## Ni4Pt (R-3m): in-plane stress against biaxial strain in the (0001) plane

For Ni4Pt (R-3m), the in-plane stress depends on the biaxial strain in the (0001) plane. Using PBE in the unnamed plane-wave code, we search for the biaxial strain in the (0001) plane that gives −9.0 GPa, within 0.9 GPa. Consider only -2, -1, +1 and +2 %, since runs at any other setting are not possible here.

We begin at +2 % and obtain 7.5 GPa. The current result is too high. It is known that more stretching needs more tensile stress. The search therefore moves to +1 %, which gives 4.0 GPa. A straight line through the last two runs reaches the target at about −2.7 %. The nearest available setting is −2 %, which gives −9.5 GPa. This meets the target of −9.0 GPa within the tolerance. The search ends after three runs.

The complete sequence of runs is summarized below.

\begin{tabular}{lr}
\hline
strain (\%) & in-plane stress (GPa) \\
\hline
2 & 7.5 \\
1 & 4.0 \\
-2 & -9.5 \\
\hline
\end{tabular}